The aim is to find which of 13 crystals of space group P-4m2 that contain carbon has a shear modulus of 78.84 GPa, within 1.00 GPa. The shear modulus is calculated for one candidate at a time with PET-MAD-S 1.6 in UPET 0.3.1.

Values of mean nearest-neighbour distance from earlier calculations are collected for all candidates in the following table.

```
candidate  mean nearest-neighbour distance (Å)
Si3C                                     2.045
GeSn2C                                   2.349
TiSnC2                                   2.094
SiGeC6                                   1.705
WSiC2                                    1.925
MoSiC2                                   1.933
TiSiC2                                   1.936
Si2GeC                                   2.062
TiVC2                                    1.977
HfSiC2                                   1.984
TaSiC2                                   1.960
ZrSiC2                                   1.998
HfSnC2                                   2.180
```

Earlier results for crystals of space group P-4m2 that contain carbon show that those with a larger mean nearest-neighbour distance mostly have a lower shear modulus. This was used to guide the choice of the next candidate.

The first calculation, for HfSiC2, gives 61.87 GPa. The value lies below the target. The next candidate, TiSiC2, has a smaller mean nearest-neighbour distance of 1.936 Å and gives 81.91 GPa. This is too high, so a crystal with a larger mean nearest-neighbour distance is next: TaSiC2, whose mean nearest-neighbour distance is 1.960 Å. It gives 85.84 GPa. Against the rule of thumb, TaSiC2 gives a result further from the target. The mean nearest-neighbour distance alone therefore does not decide the outcome, and the search goes on. Since the value is too high, the next candidate is TiVC2, with a larger mean nearest-neighbour distance of 1.977 Å. Its result is 78.36 GPa. The result matches the target of 78.84 GPa within the tolerance, so this crystal is the one sought.